Among 13 crystals of three elements, we look for one with a mean nearest-neighbour distance of 2.5313 Å ± 0.0200 Å. Candidates are calculated one by one with r2SCAN+rVV10 in the unnamed code.

Each candidate's mean atomic mass, known in advance, is given below.

| candidate | structure | mean atomic mass (u) |
|---|---|---|
| NaLi3F4 | Pm-3m | 15.0 |
| SrNiS3 | P6_3/mmc | 48.5 |
| NbPt3S8 | P-3m1 | 77.9 |
| AlNiCu2 | P4/mmm | 53.2 |
| WTeS | R3m | 114.5 |
| B2PN | Amm2 | 16.7 |
| K2NiCl4 | P4/mmm | 39.8 |
| SrTiO3 | P4mm | 36.7 |
| HfSiC2 | Cm | 57.6 |
| GeSn5C4 | R3m | 71.4 |
| CdSnTe2 | P-6m2 | 121.6 |
| ZrPdS4 | P2/m | 54.3 |
| Sc3AlN4 | Pmmm | 27.2 |

Since earlier results for crystals of three elements mostly pair a higher mean atomic mass with a larger mean nearest-neighbour distance, the search is guided by the mean atomic mass.

For ZrPdS4, the first candidate, the mean nearest-neighbour distance is 2.4512 Å.

To raise the result, the next crystal has a higher mean atomic mass: HfSiC2, 57.6 u, giving 1.9597 Å.

HfSiC2 does not follow the guide, as its result moved away from the target. So more than mean atomic mass matters, and the search continues. To raise the result, the next crystal has a higher mean atomic mass: WTeS, 114.5 u, giving 2.5235 Å.

This is the crystal sought, and the search stops here after three runs.